This search looks for the biaxial strain in the (001) plane giving TiC (rock salt) a density of 5.027 g/cm³, with a tolerance of 0.010 g/cm³. Each run is a GFN1-xTB calculation in tblite 0.8.0. Only -1.6, -0.8, 0, +0.8 and +1.6 % are on offer as run settings.

The first run, at 0 %, gives 5.074 g/cm³.

Because stretching a crystal usually lowers its density, and the current value is too high, +0.8 % is the setting to try next. It gives 5.024 g/cm³. That is within the tolerance of the target, so the search stops here after two runs.